**Reaching a set mean nearest-neighbour distance in KNbO3 (cubic perovskite) by adjusting the biaxial strain in the (001) plane**

At which biaxial strain in the (001) plane does the mean nearest-neighbour distance of KNbO3 (cubic perovskite) come to 2.1975 Å, within 0.0010 Å? Calculations with PBE in SIESTA 5.4.2 answer this. The data set covers 0, +1, +2 and +3 % and no intermediate settings.

The search opens with a run at 0 %, which gives 2.1832 Å. It is known that stretching a crystal usually moves its atoms apart. With the current value too low, the next setting is +1 %, and it gives 2.1902 Å. Drawing a straight line through the last two results puts the target near +2.0 %. The closest setting on offer, +2 %, gives 2.1974 Å. Since this lies within the tolerance of the target, no further runs are needed.